For Cs2Li2SiO4 (P-1), the share of Li replaced by Na is varied until the mean nearest-neighbour distance comes to 2.066 Å within 0.003 Å, with each run calculated by PBE in VASP. At present, the calculations can be carried out at 0, 25, 50, 75 and 100 % only.

Starting at 100 %, the calculation gives 2.088 Å.

Starting from an end setting gave a result that is too high. The search therefore proceeds in the one direction left open, to 75 %, where the result is 2.074 Å.

From the last two runs, a straight line puts the target at about 61 %. Closest to that is 50 %, with a result of 2.067 Å.

That is close enough to 2.066 Å, and the search stops after three runs.